## Share of V replaced by Sn as a means to set the lattice parameter a of V3MoO8 (Immm)

At which share of V replaced by Sn does the lattice parameter a of V3MoO8 (Immm) come to 5.66 Å, within 0.04 Å? This is answered with PBEsol in VASP 6.6.1. Values can be obtained at 0, 33.3, 66.7 and 100 %, but not in between.

The first setting is 66.7 %. It gives 6.31 Å. The result is too high, but one run cannot show which way to move. A second run at 33.3 % gives 6.09 Å.

The result moved the right way, not far enough. The search goes on to 0 %, which gives 5.65 Å. The result is close enough to the target. The search took three runs. Interpolation between the runs puts the exact value of 5.66 Å at about 0.8 %.